### Finding the strain along [100] under uniaxial stress that gives Cd4TeSe2S (Pmm2) the wanted uniaxial stress

For Cd4TeSe2S (Pmm2), the strain along [100] under uniaxial stress is varied until the uniaxial stress is 2.24 GPa within 0.20 GPa. Each run is a Stillinger-Weber calculation in LAMMPS. Runs are possible only at -3, -1.5, +1.5 and +3 %.

A first calculation at -3 % yields -2.26 GPa. More stretching needs more tensile stress. With the current value too low, that points to -1.5 %, which gives -1.09 GPa. A straight line through the last two runs reaches the target at about +2.8 %. The nearest available setting is +3 %, which gives 2.11 GPa. Close enough to 2.24 GPa, and the search stops here.